What share of Cd replaced by Sb gives CdCl2 (sheet) a distance to the site's neighbours of 2.7308 Å, within 0.0400 Å? r2SCAN calculations in VASP 6.6.1 provide the answer. The choice is limited to 0, 8.33, 14.29 and 25 %, since runs are possible only there.

A first run at 8.33 % yields 2.8422 Å. Too high, but a single run gives no direction. A second run at 25 % gives 2.8913 Å. Wrong direction: the next run, at 0 % on the other side, gives 2.6506 Å. Between 0 % and 8.33 % no further setting exists, although the target of 2.7308 Å falls between their results. Neither is close enough. 0 % comes closest, at 2.6506 Å, and a straight line through both results reaches the target at roughly 3.5 %.